What we set out to find was the share of P replaced by N that brought the volume per atom of GaP (R-3m) to 13.8 Å³ within 0.2 Å³, using r2SCAN calculations in the unnamed code. Only the settings 0, 16.7, 66.7, 83.3 and 100 % are admissible for the calculations.

Our first try was at 0 %, which came out at 20.4 Å³. That first run, at the outermost setting, gave a value that was too high. Nothing lay past it, so we went the other way to 16.7 %, and the result was 18.6 Å³. From the last two runs, a linear estimate gave about 61 %. We could not run exactly there, so we took 66.7 % and got 14.3 Å³. That step went the right way but not far enough, so we went further, to 100 %. It gave 11.9 Å³. Since 66.7 % and 100 % bracketed the target, we ran at 83.3 %, in between, and got 13.1 Å³. So the search ended without a setting that hit 13.8 Å³. The results for 66.7 % and 83.3 % sat on either side of it, and no setting lay between those two. Neither was within the tolerance. The nearer was 66.7 %, giving 14.3 Å³. By linear interpolation the target would have been reached at about 74 %.